KTi2BiO6 (Fm-3m): search over pressure for a target lattice parameter a

Using SevenNet-0 in SevenNet 0.13.0, I vary the pressure until the lattice parameter a of KTi2BiO6 (Fm-3m) is 7.832 Å to within 0.006 Å. I can only run the calculations at 0, 2, 4, 6 and 8 GPa.

I started at 0 GPa and got 7.846 Å. So far the result is too high. I know that pressure usually shortens the lattice parameters, so the next setting to try was 2 GPa. It gave 7.815 Å. No setting hits the target. 0 GPa and 2 GPa are neighbours, and 7.832 Å lies between their results, but neither is within tolerance. The closest is 0 GPa with 7.846 Å. A straight line between the two reaches 7.832 Å at about 0.9 GPa.